For Ti5V2C2N5 (R3m), the question was at which biaxial strain in the (0001) plane its volume per atom would equal 9.606 Å³, to within 0.040 Å³. Runs with PBE in VASP were made to answer it. Runs could be performed only at -3, -1.5, 0, +1.5 and +3 %.

The first run, at 0 %, gave 9.482 Å³. The value so far was too low. Since stretching a crystal usually gives it more volume, the next run used +3 %, which gave 9.867 Å³. A straight line through the last two runs reached the target at about +1.0 %. The nearest available setting was +1.5 %, which gave 9.673 Å³. No setting met the tolerance. The neighbouring settings 0 % and +1.5 % bracketed the target of 9.606 Å³, and the nearer result came from +1.5 %, at 9.673 Å³. Linear interpolation between them placed the target at about +1.0 %.

The complete sequence of runs is summarised in the table that follows.

| strain (%) | volume per atom (Å³) |
|---|---|
| 0 | 9.482 |
| 3 | 9.867 |
| 1.5 | 9.673 |